I searched 10 crystals of space group Pmm2 that contain copper for a density of states near the Fermi level of 0.81 states/eV per atom, allowing 0.03 states/eV per atom either way, calculating one candidate at a time with PBE in Quantum ESPRESSO.

The table below lists the volume per atom of each candidate, taken from earlier calculations.

| candidate | volume per atom (Å³) |
|---|---|
| MgCuPI | 26.30 |
| TiVCu2 | 13.48 |
| MnCoCuPd | 13.15 |
| CoNiCuIr | 12.16 |
| TiNbCu2 | 14.85 |
| Co2NiCu | 11.16 |
| MgCuPBr | 24.19 |
| InCuAg2 | 17.64 |
| Ni3Cu3Sn2 | 13.68 |
| MgCuPCl | 22.73 |

In my earlier results for crystals of space group Pmm2 that contain copper, those with a larger volume per atom mostly have a lower density of states near the Fermi level. I used this to guide the choice, but only within crystals of space group Pmm2 that contain copper. For the first candidate, MgCuPCl, I obtained 0.26 states/eV per atom. Since the result was too low, the next candidate needed a smaller volume per atom. I chose MnCoCuPd, with 13.15 Å³, and got 0.80 states/eV per atom. The value is close enough to 0.81 states/eV per atom, so this crystal is the one I wanted, found after two runs.